## The biaxial strain in the (0001) plane needed for a chosen density in CrAgTeSe (R3m)

Target: a density of 6.674 g/cm³ for CrAgTeSe (R3m), with a tolerance of 0.020 g/cm³. We vary the biaxial strain in the (0001) plane and calculate each case with PBEsol in VASP 6.6.1. The settings we can actually compute are -1.5, 0, +1.5 and +3 %, and no others.

Starting from 0 %, we obtain 6.798 g/cm³.

We are too high at the moment. We know that stretching a crystal usually lowers its density. That points to +3 %, which gives 6.547 g/cm³.

Drawing a line through the last two points puts the target near +1.5 %. We take +1.5 %, the closest option, and get 6.672 g/cm³.

That is inside the tolerance. No further runs are needed.